At which strain along [010] under uniaxial stress does LaHfNO2 (I2_12_12_1) attain a uniaxial stress of −6.1 GPa, within 0.6 GPa? r2SCAN calculations in the unnamed plane-wave code address this. We considered exclusively the values -2, -1, +1 and +2 %.

Initially, at +2 %, the value is 6.3 GPa.

Because more stretching needs more tensile stress, a result that is too high points to −1 % as the next setting. This run gives −3.1 GPa.

Next comes −2 %, the setting closest to the linear estimate of about −2.0 %. It gives −6.2 GPa.

Agreement with the target of −6.1 GPa is within the tolerance, which concludes the search after three runs.